Among 12 films with (100) faces, I searched for one with an ionisation energy of 7.1 eV, within 0.1 eV. The calculations used PBE in GPAW, one candidate per run.

The band gap of every candidate is already known from earlier calculations. I have listed them below.

```
candidate	crystal structure	film	band gap (eV)
Al2Ga3AsP4(100)	Imm2	5.9 Å	0.5
CaMgH4(100)	P2_1/m	11.5 Å	2.6
GaAlAs2(100)	Pmn2_1	6.1 Å	0.9
AlIn4P5(100)	I-4	18.5 Å	1.0
In2SbAs(100)	Pmn2_1	6.8 Å	0.4
ZrGeO4(100)	I-4m2	5.8 Å	2.5
SiGe5(100)	I-4m2	8.1 Å, H-capped	1.0
HfTiO4(100)	Pmma	3.9 Å	2.8
B3AsN2(100)	Imm2	4.3 Å	0.2
VAlO4(100)	I-4m2	7.4 Å	1.3
TiSiO4(100)	Pmn2_1	7.1 Å	1.5
ZnSiN2(100)	Pna2_1	13.2 Å	2.0
```

Earlier results tell us something about films with (100) faces. When the band gap is larger, the ionisation energy is mostly higher too. I relied on that.

The first candidate is TiSiO4(100). Its ionisation energy comes out as 5.9 eV.

That is too low. So the next candidate has a larger band gap: ZrGeO4(100), at 2.5 eV. It gives 6.4 eV.

This falls short. HfTiO4(100) has a larger band gap, 2.8 eV, so I tried it next. It gives 7.1 eV.

That matches the target of 7.1 eV. The search ends with this crystal, after three runs.